### Finding the biaxial strain in the (10-10) plane that gives Ni4Si3Ge (R3) the wanted volume per atom

Using PBE in VASP 6.6.1, we search for the biaxial strain in the (10-10) plane that gives Ni4Si3Ge (R3) a volume per atom of 11.901 Å³, within 0.010 Å³. Calculations were possible only at -2.25, -1.5, -0.75 and 0 %.

At 0 %, the first calculation gives 11.979 Å³. The value so far is too high. Since stretching a crystal usually gives it more volume, the next setting should lie on the side that corrects this, so we try -1.5 %, which gives 11.826 Å³.

A linear estimate from the last two runs puts the target near -0.76 %, so we run at -0.75 %, the closest setting available, and get 11.898 Å³. This run, at -0.75 %, gives 11.898 Å³ and meets the target, so we stop after three runs.

Below is the full list of runs from this part of the work, in chronological order.

| strain (%) | volume per atom (Å³) |
|---|---|
| 0 | 11.979 |
| -1.5 | 11.826 |
| -0.75 | 11.898 |